We want to find, among 9 crystals that contain cadmium, a crystal whose effective hole mass is 0.550 mₑ, allowing 0.010 mₑ. The effective hole mass is calculated for one candidate after another with mBJ in VASP. The structures used here were not relaxed with the same method. They had been relaxed earlier with HSE06. The following table lists the minimum direct gap for each candidate, taken from earlier calculations.

```
candidate           minimum direct gap (eV)
CdCu2SiTe4 (I-42m)                    0.979
CdS (zinc blende)                     2.596
Cd2Si2AsP3 (C2)                       1.990
BeCdSi2As4 (I-4)                      1.794
Cd2Sn2AsP3 (C2)                       0.994
Zn4CdSe3S2 (R3m)                      2.704
Be2Cd3Se4S (I-4m2)                    2.158
CdSe (wurtzite)                       1.957
CdS (P3m1)                            2.606
```

In earlier results for crystals that contain cadmium, the minimum direct gap and the effective hole mass mostly rise together: a larger minimum direct gap tends to come with a larger effective hole mass. This informs which candidate we take.

The first candidate is CdS (P3m1), and its effective hole mass comes out as 0.599 mₑ. That is too high, so we turn to a crystal with a smaller minimum direct gap: Be2Cd3Se4S, whose minimum direct gap is 2.158 eV. It gives 0.509 mₑ. The result falls short of the target. Next comes CdS (zinc blende), with a larger minimum direct gap of 2.596 eV, and it gives 0.548 mₑ. That matches the target of 0.550 mₑ, so this crystal is the one sought.